# The density of crystals that contain phosphorus: a targeted search

Which of 13 crystals that contain phosphorus has a density of 4.317 g/cm³, within 0.060 g/cm³? The candidates are calculated one by one with GFN1-xTB in tblite.

The table below lists the candidates together with their mean atomic masses, which are already known.

```
candidate       structure  mean atomic mass (u)
B6As2PN3               Cm                  24.0
Al4SbP3              Pmm2                  40.3
Al3Ga2In3As2P6         P1                  56.3
AlGa3As3P              Pm                  61.5
Al2GaInAsP3          Amm2                  50.8
Al6SbAsP4            C222                  40.2
Al2Ga2InP5           Imm2                  46.3
Al5GaP6                Cm                  32.5
Al5As4P             I-4m2                  46.6
Ga2In3As4P            R3m                  81.5
AlGa6InAs4P4           P1                  61.5
Ga6SbAs2P3           P3m1                  65.2
Al3Ga4As6P          I-4m2                  60.0
```

For crystals that contain phosphorus, earlier results indicate that the density is mostly higher where the mean atomic mass is higher. The choice of the next candidate follows this.

A first calculation for Al3Ga2In3As2P6 yields 4.017 g/cm³. This is too low, so a crystal with a higher mean atomic mass is taken next: AlGa3As3P, whose mean atomic mass is 61.5 u. It gives 4.433 g/cm³. A straight line through the last two results puts the target at a mean atomic mass of about 60.1 u. Al3Ga4As6P comes nearest among those left, at 60.0 u. It gives 4.358 g/cm³. This crystal is therefore the one sought, and the search ends.